**Finding a crystal with a given mean nearest-neighbour distance among crystals that contain aluminium**

We search 10 crystals that contain aluminium for a crystal whose mean nearest-neighbour distance is 2.582 Å to within 0.030 Å. Each candidate is calculated separately with PBEsol, using VASP 6.6.1. For all candidates, the mean atomic mass is known in advance:

<table>
<tr><th>candidate</th><th>structure</th><th>mean atomic mass (u)</th></tr>
<tr><td>TiAlCu2</td><td>Heusler</td><td>50.5</td></tr>
<tr><td>LaAl2FeO6</td><td>I-42m</td><td>34.5</td></tr>
<tr><td>Al2Ga2SbAs3</td><td>C2</td><td>67.5</td></tr>
<tr><td>TiAl8Ir3</td><td>Cmmm</td><td>70.0</td></tr>
<tr><td>AlFe3N4</td><td>R3m</td><td>31.3</td></tr>
<tr><td>AlGaB2N4</td><td>Cm</td><td>21.8</td></tr>
<tr><td>AlBP2</td><td>P1</td><td>24.9</td></tr>
<tr><td>Sc6AlGaC2</td><td>P4/mmm</td><td>39.0</td></tr>
<tr><td>Al2GaInN4</td><td>P3m1</td><td>36.8</td></tr>
<tr><td>NaAlSi</td><td>P4/nmm</td><td>26.0</td></tr>
</table>

Among crystals that contain aluminium, a higher mean atomic mass has mostly gone with a larger mean nearest-neighbour distance in earlier results. This guides which candidate to try next.

AlFe3N4 is the first candidate. Its result is 1.811 Å.

The result is too low. Going to a higher mean atomic mass leads us to TiAl8Ir3 (mean atomic mass 70.0 u), with a result of 2.567 Å.

With this result inside the tolerance, the search stops here, after two runs.